We look for a bulk modulus of 49.27 GPa, within 2.00 GPa, among 12 crystals of space group Cmmm that contain fluorine. Each candidate gets its own SevenNet-0 calculation in SevenNet.

For each candidate, the volume per atom is known from earlier calculations. The table shows these values.

| candidate | volume per atom (Å³) |
|---|---|
| MgCoF4 | 11.764 |
| FeCoF4 | 12.538 |
| CoNiF4 | 11.764 |
| Na2YSe2F | 24.274 |
| Na2YTe2F | 29.322 |
| Na2YS2F | 21.905 |
| NiAgF4 | 13.563 |
| MgZnF4 | 11.776 |
| NbSb2O7F | 12.619 |
| FeNiF4 | 12.146 |
| MnFeF4 | 13.348 |
| CoPdF4 | 13.203 |

We rely on a trend seen in crystals of space group Cmmm that contain fluorine. There, the bulk modulus is mostly lower when the volume per atom is larger. The trend applies only to crystals of space group Cmmm that contain fluorine. We start with CoNiF4, which gives 92.22 GPa. Above target. We move to a larger volume per atom and calculate Na2YS2F, at 21.905 Å³. This gives 53.50 GPa. Drawing a straight line through the last two points gives a volume per atom near 23.013 Å³. Na2YSe2F, at 24.274 Å³, is the nearest remaining choice. It yields 49.44 GPa. The result matches the target within the tolerance. The search ends with this crystal after three runs.